This search looks through 10 crystals that contain sulfur for a mean nearest-neighbour distance of 2.37 Å, within 0.02 Å. I ran r2SCAN calculations in VASP 6.6.1 for one candidate after another.

For every candidate, the mean atomic mass was known beforehand. It is listed below.

```
candidate   structure  mean atomic mass (u)
ZnCu2PbS4       I-42m                  66.0
Ag3SF2           Immm                  65.6
In4TeS3          C2/m                  85.4
Pb8TeSe6S        P2/m                 143.2
Zn4CdSe3S2        R3m                  67.5
HfSnS4          I-4m2                  70.9
SrPb3S4         Pm-3m                 104.7
Sn2Pb2Se3S     I4/mmm                 115.1
MnAlSbS           R3m                  58.9
Al2GaAg3S6       P31m                  53.3
```

Among crystals that contain sulfur, earlier results indicate that a higher mean atomic mass usually comes with a larger mean nearest-neighbour distance. This tells me which candidate to try.

My first calculation was for In4TeS3. It gave 2.58 Å. Since the value exceeds the target, I took Ag3SF2, whose mean atomic mass is lower at 65.6 u. The result was 2.38 Å. That matches the target of 2.37 Å within the tolerance, so this is the crystal I was after.